# Searching crystals that contain aluminium for a given band gap

Which of these 12 crystals that contain aluminium has a band gap of 2.05 eV? We accept anything within 0.08 eV and check candidates one by one with LDA calculations in CP2K. The geometry of each crystal comes from an earlier relaxation with PBE. The table below gives the mean atomic mass of each candidate, which we know in advance.

```
candidate     structure  mean atomic mass (u)
Al2FeF9           P-3m1                    23
Al2AsP            P-4m2                    40
Al4GaBN6             Cm                    23
Al2GaN3           P-3m1                    28
Al3Ga2As2P3        Imm2                    46
Al4As3P              Cm                    45
AlGa3In4AsN7         Pm                    54
Ti6AlSiC4         P-6m2                    33
TiAl6Mo            C2/m                    38
AlNi2Cu3             Pm                    56
AlFeBi2O6            R3                    60
AlGaIn3Sb5           Cm                   105
```

Earlier results for crystals that contain aluminium show that those with a higher mean atomic mass mostly have a smaller band gap, and we use this to guide the choice.

First up is AlNi2Cu3, with a band gap of 0.00 eV. With the value below the target, Al2FeF9 is tried next for its lower mean atomic mass of 23 u. The result is 2.02 eV. That matches the target of 2.05 eV, and we can stop after two runs.